For MnAl (CsCl type), we look for the shear strain between [110] and [001] that brings the mean nearest-neighbour distance to 2.518 Å, within 0.004 Å. The runs are done with PBEsol in Quantum ESPRESSO. Runs can only be done at 0, +1.5, +3 and +4.5 %. Nothing in between is available.

The first run, at +4.5 %, gives 2.471 Å. Run 1 was at an end of the available range. The value was too low. The search continues on the one remaining side. Setting +3 % gives 2.489 Å. From a linear estimate through the last two points, the target lies near +0.6 %. The closest available setting, 0 %, yields 2.525 Å. With the target bracketed by 0 % and +3 %, the next setting is +1.5 %. The result is 2.507 Å. The search ends without a setting inside the tolerance. 2.518 Å falls between the results for 0 % and +1.5 %. Closest: 0 %, with 2.525 Å. Interpolating linearly between the two gives roughly +0.6 %.

Below, the runs discussed above are listed in the sequence in which they were performed.

| strain (%) | mean nearest-neighbour distance (Å) |
|---|---|
| 4.5 | 2.471 |
| 3 | 2.489 |
| 0 | 2.525 |
| 1.5 | 2.507 |